This workflow looks for the pressure that brings the lattice parameter a of SrHfO3 (cubic perovskite) to 4.177 Å, allowing a deviation of 0.004 Å, and answers the question with BLYP calculations in Quantum ESPRESSO 7.5. Calculations are limited to a fixed set of settings, namely 0, 3, 6 and 9 GPa.

The search begins at 3 GPa, where the calculation gives 4.149 Å.
The value obtained so far is too low. Because pressure usually shortens the lattice parameters, the search moves to 0 GPa, which gives 4.175 Å.
The value is close enough to the target, and the workflow ends the search at this point.